Here it is shown how the share of Te replaced by S can be found at which the formation energy of MgZnCd2Te4 (I-4) equals −0.610 eV/atom to within 0.020 eV/atom. Each run is a calculation with PBEsol in VASP 6.6.1. Calculations can be run only at the following settings: 0, 25, 50, 75 and 100 %.

To begin with, a calculation is made at 25 %. It gives −0.563 eV/atom.

This value is too high. From a single run it cannot be told in which direction to go, so a second run is made at 50 %. It gives −0.653 eV/atom. The search ends here without success. Between 25 % and 50 % there is no further setting, and the target of −0.610 eV/atom is passed somewhere between their results, yet both lie outside the tolerance. 50 % gives the nearest value, −0.653 eV/atom. Interpolating linearly, about 38 % would be needed.